# Tuning the band gap of GaP (zinc blende) through the biaxial strain in the (001) plane

The aim of this part of the work was to locate the biaxial strain in the (001) plane for which the band gap of GaP (zinc blende) equals 1.503 eV within a tolerance of 0.010 eV. The calculations were carried out with PBE in Elk. All calculations were performed on structures that had previously been relaxed with PBEsol. Since runs are possible only at 0, +0.5, +1 and +1.5 %, the answer is restricted to these values.

At 0 %, the initial run gives 1.585 eV. With the first run at the edge of the range giving too high a value, the search could continue in one direction only, and the run at +0.5 % then gave 1.506 eV. This is close enough to the target of 1.503 eV to fall within the tolerance, which ended the search.